Which of 13 films that contain aluminium has an ionisation energy of 6.048 eV, within 0.050 eV? The ionisation energy was calculated for one candidate at a time with HSE06@PBE in GPAW 26.7.0. All calculations start from structures relaxed with PBEsol.

Earlier calculations provide the band gap for every candidate, as given in the following table.

| candidate | crystal structure | film | band gap (eV) |
|---|---|---|---|
| AlGa2AsP2(11-20) | P3m1 | 3.9 Å | 2.57 |
| AlInO3(11-20) | R3m | 9.7 Å | 2.96 |
| Al2GaAs3(11-20) | P3m1 | 8.0 Å | 1.71 |
| Al2B3N5(100) | C2 | 12.5 Å | 4.96 |
| Al2Ga3AsP4(010) | Cm | 5.8 Å | 1.07 |
| AlGaSbAs(11-20) | – | 8 Å, Sb at the surface | 1.03 |
| Al6SbAs5(10-10) | P31m | 18.3 Å | 1.92 |
| Al4GaAs5(100) | Imm2 | 6.0 Å | 0.82 |
| AlGaInAs3(100) | Imm2 | 6.2 Å | 0.73 |
| Ga3AlN4(11-20) | P3m1 | 7.9 Å | 3.20 |
| AlGa3In2N6(10-10) | P31m | 9.9 Å | 2.37 |
| Al3In2AsP4(100) | Imm2 | 6.0 Å | 1.13 |
| Al2SiO5(001) | Cmcm | 4.5 Å | 4.54 |

Among films that contain aluminium, a larger band gap has in earlier results mostly gone together with a higher ionisation energy, and the search makes use of this.

A first calculation on AlGaSbAs(11-20) yields 4.855 eV.

The next candidate is Ga3AlN4(11-20), selected for its larger band gap of 3.20 eV, since the previous value was too low. Its result is 6.626 eV.

Linear estimate from the last two results: a band gap of about 2.49 eV. The closest remaining candidate is AlGa2AsP2(11-20), at 2.57 eV. It gives 6.032 eV.

This is the crystal that was looked for, and the search concludes after three runs.